### Which of the crystals of space group Pmc2_1 that contain phosphorus meets a target density

The aim is to find, among 10 crystals of space group Pmc2_1 that contain phosphorus, one with a density of 7.813 g/cm³, give or take 0.200 g/cm³. Candidates are calculated one by one with PET-OMat-S in UPET.

Here is the mean atomic mass of every candidate, which is known beforehand.

| candidate | mean atomic mass (u) |
|---|---|
| MnFeP2 | 43 |
| B2PN | 17 |
| AlBPN | 21 |
| Mo2AsP | 74 |
| CuAgP2Se2 | 65 |
| Ru2AsP | 77 |
| Al2PN | 25 |
| AlInP2 | 51 |
| In2PN | 69 |
| Ga2PN | 46 |

Previous results for crystals of space group Pmc2_1 that contain phosphorus point to a simple pattern. Where the mean atomic mass is higher, the density is mostly higher as well, and the search follows that.

1. The first candidate is AlInP2, with a density of 3.611 g/cm³.
2. Since the value falls short, we turn to Mo2AsP, with a higher mean atomic mass of 74 u. The result is 7.944 g/cm³.

That is a match, which ends the search after two runs.